**Which of the crystals of space group R-3m has the wanted maximum zone-centre phonon frequency without LO shift?**

The question here is which of 12 crystals of space group R-3m reaches a maximum zone-centre phonon frequency without LO shift of 1422.2 cm⁻¹, give or take 10.0 cm⁻¹. We calculated the maximum zone-centre phonon frequency without LO shift one candidate at a time, using PBEsol in Quantum ESPRESSO.

We start from the mean nearest-neighbour distances of the candidates, which were calculated before:

| candidate | mean nearest-neighbour distance (Å) |
|---|---|
| Ba2CuIO2 | 2.3521 |
| Rb2MgC2O6 | 1.6449 |
| CaPbF4 | 2.3843 |
| NaYF4 | 2.2489 |
| Ba2TeS | 3.2709 |
| AlAg | 2.7680 |
| Sr2BrN | 2.7590 |
| Ca2BrN | 2.5897 |
| RbScO2 | 2.3152 |
| K4CdP2 | 2.8841 |
| ScAgO2 | 2.0636 |
| Ba2BrN | 2.9352 |

Our choice was guided by earlier results for crystals of space group R-3m, where those with a larger mean nearest-neighbour distance mostly have a lower maximum zone-centre phonon frequency without LO shift. First we calculated RbScO2: 516.0 cm⁻¹. That falls short of the target. Moving to a smaller mean nearest-neighbour distance, we tried Rb2MgC2O6 at 1.6449 Å, which gives 1419.7 cm⁻¹. Since this is within the tolerance of the target, we can stop here.